Calculations with HSE06 in PySCF were used to determine the pressure for which HgCdTe2 (P-4m2) reaches a minimum direct gap of 0.75 eV, within 0.02 eV. Before the calculations, the structures were relaxed with a different method, PBEsol. Calculations are available only at 0, 1, 2, 3 and 4 GPa, so the answer is limited to these settings.

We started at 0 GPa, which gives 0.57 eV.

With the first run at an extreme setting giving too low a value, there was only one way to go, and 2 GPa was run next, giving 0.74 eV.

This lies within the tolerance around the target of 0.75 eV, so the search ends after two runs.